For a set of 11 crystals that contain titanium, the task is to find one with a density of states near the Fermi level of 1.6 states/eV per atom, within 0.1 states/eV per atom. Candidates are calculated one by one with PBEsol in Quantum ESPRESSO.

Earlier calculations provide the mean nearest-neighbour distance of each candidate, as listed below.

| candidate | structure | mean nearest-neighbour distance (Å) |
|---|---|---|
| Ti3Au | Cu3Au type | 2.8407 |
| HfTiN2 | R3m | 2.0115 |
| Zr2TiN2O | I4/mmm | 2.1727 |
| HfTiWSi6 | P2 | 2.5465 |
| TiAlPt2 | P4mm | 2.5780 |
| TiRu | Imma | 2.5911 |
| TiNi | P4/nmm | 2.4735 |
| TiMo4N5 | R-3m | 2.1197 |
| HfTi4CN4 | R3m | 2.1340 |
| KLaTiNbO6 | F-43m | 2.1276 |
| Ti2InN | P6_3/mmc | 2.2967 |

Among crystals that contain titanium, a larger mean nearest-neighbour distance has mostly come with a higher density of states near the Fermi level in earlier results. The search used this to decide which candidate to try.

Ti2InN is calculated first, with a result of 0.6 states/eV per atom. Too low, so a crystal with a larger mean nearest-neighbour distance is tried: Ti3Au, at 2.8407 Å, which gives 1.6 states/eV per atom. This crystal meets the target within the tolerance, which ended the search after two runs.